### Searching crystals of space group Immm for a target degree of spin polarisation near the Fermi level

The question is which of 11 crystals of space group Immm has a degree of spin polarisation near the Fermi level of 79.90 %, to within 3.00 %. We answer it with PBE calculations in Quantum ESPRESSO, one candidate at a time. We collect the volume per atom of the candidates, taken from earlier calculations, in the following table.

| candidate | volume per atom (Å³) |
|---|---|
| Hf3V2N5 | 10.838 |
| Fe3Ni2 | 11.482 |
| Ni2Pd | 12.514 |
| Ti2CrN3 | 9.326 |
| Fe2Ni3 | 11.294 |
| MnFeCo2 | 11.626 |
| Sr3Ni2O5 | 13.938 |
| Sc3FeC4 | 11.127 |
| Zr2VCN2 | 11.351 |
| Ni2Pt | 12.613 |
| Ni3Pd2 | 12.842 |

In earlier results for crystals of space group Immm, the degree of spin polarisation near the Fermi level is mostly higher where the volume per atom is larger. This guides which candidate we examine next.

1. Starting with Fe3Ni2, we find a degree of spin polarisation near the Fermi level of 57.54 %.
2. To bring the value up, we select Ni2Pd, whose volume per atom of 12.514 Å³ is larger, and obtain 82.38 %.

This crystal therefore matches the target of 79.90 %, and the search stops after two runs.